This study searches for the thickness of a film with (100) faces that brings the electron affinity of SnO2 (rutile) to 6.36 eV, to within 0.02 eV, using HSE06@PBE calculations in GPAW. All crystals were first relaxed with PBE, and the calculations were then performed on the relaxed structures. Runs can be performed at 7.2, 9.7, 12.1 and 14.5 Å, and at no settings in between.

Starting from 9.7 Å, the first result is 6.51 eV. As the result is too high and the direction of change is not yet known, we try 12.1 Å next and obtain 6.61 eV. The result moved away from the target, and the search turns to 7.2 Å, on the opposite side, which yields 6.37 eV. Since this falls within the tolerance, the search is finished.